# Search among crystals that contain germanium for a target band gap

For 11 crystals that contain germanium, the question is which one has a band gap of 0.890 eV within 0.100 eV. Runs use PBE+D3 with GPAW, one crystal at a time. The crystal structures were relaxed beforehand with PBE. Candidates listed with their known mean atomic mass:

```
candidate,mean atomic mass (u)
MgGeO3 (C2/c),29.0
ZnGeO3 (C2/c),37.2
Zn3Ge3P4F4 (Imm2),43.9
Ge3N4 (P31c),39.1
Si5GeC4 (I-4),26.1
SiGeSn4C4 (I-4),62.4
Si3GeO8 (P2/m),23.7
Si2GeO6 (C2),25.0
Ba3SiGe2Sn3 (R32),104.6
Ba3Al3SiGe2 (R32),74.0
GeSnSb4Te8 (P1),121.4
```

Among crystals that contain germanium, a higher mean atomic mass has mostly gone with a smaller band gap in earlier results. The choice of the next candidate relies on this, within crystals that contain germanium only.

1. Starting with Ge3N4, the calculated band gap is 1.958 eV.
2. This is too high, so a crystal with a higher mean atomic mass is next: Ba3Al3SiGe2, with 74.0 u. It gives 0.000 eV.
3. A linear estimate through the last two points gives a mean atomic mass of about 58.1 u, so SiGeSn4C4, at 62.4 u, is next. It yields 0.794 eV.

This matches the target of 0.890 eV within the tolerance, so the crystal is the one looked for.